This entry determines the biaxial strain in the (0001) plane at which ZnCdAsI (R3m) attains a mean nearest-neighbour distance of 2.5157 Å, within a tolerance of 0.0020 Å. The calculations use PBEsol and were run in VASP 6.6.1. The available settings are restricted to -3, -2, -1 and 0 %, and no intermediate values can be computed.

The initial run is made at 0 %. It gives 2.5252 Å.

The next run uses -1 % and gives 2.5154 Å. This setting was chosen because the value so far was too high, and stretching a crystal usually moves its atoms apart. It agrees with the target of 2.5157 Å within the tolerance, which concludes the search.